GaSbSe3 (single layer): choice of biaxial strain in its plane for a target film height

At what biaxial strain in its plane does the film height of GaSbSe3 (single layer) reach 8.130 Å, within 0.007 Å? Calculations with PBE in GPAW 26.7.0 answer this. Only 0, +1, +2 and +3 % can be used as settings.

The first calculation is done at 0 %. It gives 8.230 Å.

The search began at the end of the range. That first value was too high. So the remaining settings all lie on one side. Next comes +2 %, which gives 8.133 Å.

The result meets the target within the tolerance. No further runs are needed.